Tuning the lattice parameter a of Al3As2P (Cm) by share of As replaced by Sb

The aim was to find the share of As replaced by Sb at which the lattice parameter a of Al3As2P (Cm) reached 17.41 Å, within 0.05 Å. This was done with PBE calculations in VASP 6.6.1. Runs were possible at 0, 25, 50, 75 and 100 % and at no intermediate or further settings.

The first run, at 25 %, gave 17.65 Å. The value was too high. Since one run alone did not show which way to go, a second run followed at 50 %, giving 17.89 Å.

Drawing a straight line through the last two results placed the target near 0 %. The closest setting available was 0 %, and it gave 17.40 Å. That value was close enough to 17.41 Å, and no further runs were made. In total the search took three runs.

Each run described above appears in the table below, ordered by when it was made.

```
share replaced (%)  a (Å)
25                  17.65
50                  17.89
0                   17.40
```